**How to find the biaxial strain in the (11-20) plane that gives MoSe2 (P6_3/mmc) a wanted band gap**

We want to find the biaxial strain in the (11-20) plane at which MoSe2 (P6_3/mmc) has a band gap of 1.16 eV, allowing 0.01 eV either way. Each run is a calculation with MS1 in VASP. The geometry of each crystal comes from an earlier relaxation with HSE06+D3, a separate method. Runs are available at -3, -1.5, 0, +1.5 and +3 % and at no other settings.

To begin, we try 0 %. The result is 1.10 eV.

The value is below the target, but a single run does not show the direction. A second run at +3 % gives 1.22 eV.

From a linear estimate through the last two runs we get about +1.5 %, so we run at the nearest available setting, +1.5 %. It gives 1.17 eV.

This is within the tolerance of the target, so the search ends here after three runs.

The runs described so far are summarised below, in the order in which they were done.

```
strain (%)	band gap (eV)
0	1.10
3	1.22
1.5	1.17
```